Here the question is which of 11 crystals of two elements reaches an elastic constant C44 of 30 GPa, within 2 GPa. The candidates are calculated with SCAN in GPAW 26.7.0, one at a time. For each candidate, the volume per atom is known from earlier calculations:

```json
[
  {"candidate": "LiF", "structure": "rock salt", "volume per atom (Å³)": 8.1},
  {"candidate": "SiC", "structure": "zinc blende", "volume per atom (Å³)": 10.4},
  {"candidate": "InP", "structure": "wurtzite", "volume per atom (Å³)": 25.5},
  {"candidate": "GaAs", "structure": "wurtzite", "volume per atom (Å³)": 22.8},
  {"candidate": "LiBr", "structure": "rock salt", "volume per atom (Å³)": 20.6},
  {"candidate": "GaP", "structure": "wurtzite", "volume per atom (Å³)": 20.5},
  {"candidate": "LiH", "structure": "rock salt", "volume per atom (Å³)": 8.1},
  {"candidate": "LiCl", "structure": "rock salt", "volume per atom (Å³)": 16.7},
  {"candidate": "AlP", "structure": "wurtzite", "volume per atom (Å³)": 20.5},
  {"candidate": "GeS", "structure": "rock salt", "volume per atom (Å³)": 19.5},
  {"candidate": "GeSe", "structure": "rock salt", "volume per atom (Å³)": 22.0}
]
```

For crystals of two elements, a larger volume per atom has mostly gone together with a lower elastic constant C44 in earlier results. We use this to decide which candidate to try. First we calculate GaAs and obtain 38 GPa. This is above the target. A larger volume per atom should help. InP has a volume per atom of 25.5 Å³, and its result is 29 GPa. This crystal therefore meets the target, and the search stops after two runs.